# Tuning the mean nearest-neighbour distance of GeSn2C (Pm) by pressure

For GeSn2C (Pm), at which pressure does the mean nearest-neighbour distance come to 2.1956 Å within 0.0040 Å? This is settled by MACE-MPA-0 calculations in MACE 0.3.16. Runs can only be done at 0, 3, 6 and 12 GPa. Nothing in between is available.

A first calculation at 0 GPa comes out at 2.2753 Å. Because pressure usually brings the atoms closer together, and the current value is too high, 3 GPa is the setting to try next. It gives 2.2517 Å. On a straight line through the last two results, the target would lie at about 10.1 GPa. The nearest setting to hand is 12 GPa. It gives 2.1976 Å. Inside the tolerance, so no further runs are needed. Three runs in all.

The runs above are tabulated here in the sequence they were done.

```
pressure (GPa),mean nearest-neighbour distance (Å)
0,2.2753
3,2.2517
12,2.1976
```